The question is at which strain along [001] under uniaxial stress the mean nearest-neighbour distance of Si8Ge3C5 (Cm) reaches 1.9911 Å, within 0.0004 Å. We answer it with r2SCAN calculations in VASP. Any run has to use one of -2.4, -1.2, 0, +1.2 and +2.4 %. Settings in between are not available.

The first calculation is at −1.2 %, and it gives 1.9860 Å. We are too low at the moment. We know that stretching a crystal usually moves its atoms apart. That points to +1.2 %, which gives 1.9901 Å. That step went the right way but not far enough, so we go on to +2.4 %. It gives 1.9920 Å. +1.2 % and +2.4 % are neighbouring settings, and the target of 1.9911 Å lies between their results. Neither result is within the tolerance, though. The closer one is +2.4 %, at 1.9920 Å. A straight line between the two results reaches 1.9911 Å at about +1.8 %.